Selecting a crystal from crystals of three elements by its maximum zone-centre phonon frequency without LO shift

The task is to identify, among 11 crystals of three elements, a crystal whose maximum zone-centre phonon frequency without LO shift equals 365 cm⁻¹ within 10 cm⁻¹. Calculations are performed with PBE in CP2K for one candidate at a time. The following table lists the volume per atom of each candidate, as known from earlier calculations.

| candidate | volume per atom (Å³) |
|---|---|
| LiAuSe (P4/mmm) | 23.59 |
| TaNbS8 (P422) | 19.02 |
| TiPdSi2 (Pmn2_1) | 14.68 |
| Ca4InBi (P4mm) | 34.60 |
| SnSiO4 (I-4m2) | 11.60 |
| CdPtPb (P4/nmm) | 24.56 |
| GeSn2C (P3m1) | 23.09 |
| SrZrN2 (R-3m) | 14.91 |
| ZnCdO2 (P3m1) | 14.71 |
| Si6SnPb (R3m) | 24.26 |
| Ti2BrN (P-6m2) | 13.90 |

Among crystals of three elements, a larger volume per atom has in earlier results mostly gone together with a lower maximum zone-centre phonon frequency without LO shift. The search uses this to decide which candidate to try.

We begin with Ca4InBi, and the calculation gives 207 cm⁻¹.

Since the result lies below the target, we turn to a crystal with a smaller volume per atom, namely CdPtPb at 24.56 Å³. It gives 126 cm⁻¹.

The calculation for CdPtPb does not follow the rule of thumb and leaves the value further from the target. The volume per atom is therefore not the sole factor, and the search continues. To raise the value toward the target, a crystal with a smaller volume per atom is chosen next: SrZrN2, at 14.91 Å³, which gives 571 cm⁻¹.

The straight line through the last two results hits the target near 19.38 Å³ in volume per atom. Of the crystals left, TaNbS8 is nearest, with 19.02 Å³. It comes out at 365 cm⁻¹.

This crystal thus meets the target within the tolerance, which concludes the search after four runs.